Using PBE in VASP, we will search for the pressure at which the change in volume per atom of FeCoNi (I4mm) comes to -4.01 %, allowing a deviation of 0.30 %. Keep in mind that runs can only be done at the following settings: 4, 8, 12 and 16 GPa.

As a first run, we take 4 GPa. This gives -2.00 %. The first run already used a setting at the end of the range, and its value came out too high. That leaves only the settings on one side of it, so the next run uses 8 GPa. It gives -3.81 %. That is within the tolerance of the target, so the search is finished.